Using FLEUR at the LDA (VWN) level, I search for the biaxial strain in the (0001) plane that brings the band gap of ZnHgS2 (P3m1) to 0.245 eV, with a tolerance of 0.006 eV. Before these calculations, I relaxed the crystal structures with a different method, PBEsol. For this question I was limited to -3.6, -2.4, -1.2 and 0 %.

At 0 %, the first calculation yields 0.275 eV. I began at an extreme of the setting range and obtained a value above the target. That left settings on one side only, and I continued with -2.4 %, which yielded 0.208 eV.

A straight line through the last two runs reaches the target at about -1.1 %. The nearest available setting is -1.2 %, which gives 0.249 eV. The result agrees with 0.245 eV within the tolerance, which concluded the search. In total I made three runs.